# Biaxial strain in its plane as a means to set the film height of Sb2Te3 (single layer)

This search seeks the biaxial strain in its plane at which the film height of Sb2Te3 (single layer) equals 7.241 Å within 0.020 Å, computed with LDA in CP2K 2026.2. Calculations are available only at -3, -1.5, 0, +1.5 and +3 %.

At 0 %, the result is 7.332 Å. Since the result is too high and a single run fixes no direction, -3 % is tried next and gives 7.543 Å. From a straight line through the last two points, the target lies near +1.3 %. The run at +1.5 %, closest to it, yields 7.228 Å. This satisfies the tolerance, and the search is complete after three runs.